### Finding the thickness of a film with (11-20) faces that gives CuAgI2 (P3m1) a target band gap

Using PBEsol in VASP 6.6.1, we looked for the thickness of a film with (11-20) faces at which the band gap of CuAgI2 (P3m1) equals 2.140 eV to within 0.040 eV. Because runs can only be done at 4.3, 6.5, 8.6 and 10.8 Å, the question has to be settled at one of these settings.

The search begins at 10.8 Å, where the value is 1.400 eV.
Since the extreme setting we began with gave a value that was too low, the search could only proceed in one direction. Running 6.5 Å next gave 1.933 eV.
The direction is right but the step was too small. Going further to 4.3 Å gives 2.127 eV.
That is close enough to the target of 2.140 eV, and no further runs are needed.

Taken together, the calculations above make up the following sequence of runs.

| thickness (Å) | band gap (eV) |
|---|---|
| 10.8 | 1.400 |
| 6.5 | 1.933 |
| 4.3 | 2.127 |